Calculations with PBEsol, run in VASP, were set up to find the biaxial strain in the (001) plane at which the density of Mo2B (I4/mcm) reached 9.409 g/cm³, give or take 0.010 g/cm³. Only a fixed set of settings was available for the simulations: -0.5, 0, +0.5 and +1 %.

The initial run was made at 0 % and gave 9.380 g/cm³.

The value so far was too low. Since stretching a crystal usually lowers its density, the next run used -0.5 %, which gave 9.431 g/cm³. No setting hit the mark. The neighbours -0.5 % and 0 % bracketed 9.409 g/cm³, yet both missed by more than the tolerance allowed. Of the two, -0.5 % came closest, with 9.431 g/cm³, and a straight line through both results crossed the target near -0.28 %.